# Searching point defects in crystals that contain nickel for a crystal with the substitution energy I need

Here 11 point defects in crystals that contain nickel are screened for a substitution energy of -3.545 eV, with a tolerance of 0.100 eV, by calculating one candidate after the other with r2SCAN in VASP. Here are the values of distance to the site's neighbours for the candidates, all from earlier calculations:

| candidate | crystal structure | defect | mean distance to neighbours (Å) |
|---|---|---|---|
| KNiF3 | cubic perovskite | Tl-doped, cell of 30 atoms | 2.8669 |
| Ta2Ni | I4/mcm | Fe-doped, cell of 24 atoms | 2.5741 |
| CoNi3Si2 | Pmc2_1 | Sb-doped, cell of 24 atoms | 2.5120 |
| NiF2 | rutile | Al-doped, cell of 24 atoms | 1.8244 |
| CoNiPdSi6 | P3m1 | Pt-doped, cell of 36 atoms | 2.4719 |
| NiSi2 | fluorite | Ta-doped, cell of 24 atoms | 2.5190 |
| Al3Ni | Pmmm | Ge-doped, cell of 32 atoms | 2.7662 |
| NiCu | P4/mmm | Co-doped, cell of 32 atoms | 2.4997 |
| NiCu2 | fluorite | Mn-doped, cell of 24 atoms | 2.4655 |
| Zr4Ni2N | Fd-3m | Ti-doped, cell of 28 atoms | 2.5574 |
| LiGa2Ni | Heusler | Cu-doped, cell of 32 atoms | 2.5854 |

Earlier results for point defects in crystals that contain nickel show that those with a larger distance to the site's neighbours mostly have a higher substitution energy, which helps guide the choice of the next candidate.

1. Starting with Co-doped NiCu, the calculation gives 0.067 eV.
2. As the result lies above the target, the search continues with Al-doped NiF2, where the distance to the site's neighbours is smaller at 1.8244 Å, and obtains -3.550 eV.

This is the one we were after, which ends the search after two runs.